Which biaxial strain in the (110) plane gives MnPt (P4/mmm) an in-plane stress of −2.90 GPa, within 0.30 GPa, is the question here, and calculations with optB88-vdW in VASP settle it. We restrict the runs to -1, -0.5, +0.5 and +1 %, and no intermediate settings are computed.

The first run, at +1 %, gives 2.32 GPa. The search now has a value that is too high. Because more stretching needs more tensile stress, it turns to +0.5 %, and this run produces 1.21 GPa. The two most recent runs define a straight line that meets the target at about −1.35 %. The run at −1 %, the nearest available setting, gives −2.70 GPa. The value now falls within the tolerance, which ends the search after three runs.